Among 8 crystals of space group R3m, we look for one whose minimum direct gap equals 5.7 eV to within 0.2 eV. The minimum direct gap is calculated with G0W0@r2SCAN in VASP 6.6.1, one candidate after another. The crystal structures used here had been relaxed beforehand with HSE06+D3.

As a guide, the following table gives the known mean atomic mass of each candidate.

| candidate | mean atomic mass (u) |
|---|---|
| AuCN | 74.33 |
| CuCN | 29.85 |
| Bi2Te3 | 160.15 |
| AgCN | 44.63 |
| InSe | 96.90 |
| CSO | 20.02 |
| Mo4Se7S | 80.72 |
| GaSe | 74.35 |

Earlier results for crystals of space group R3m show that those with a higher mean atomic mass mostly have a smaller minimum direct gap, and this guides our choice among the candidates.

We start with CSO, whose minimum direct gap comes out as 9.1 eV. As the last result is too high, we pick AuCN, whose mean atomic mass of 74.33 u is higher, and find 5.7 eV. The result lies close enough to the target of 5.7 eV, and this crystal is therefore the one sought.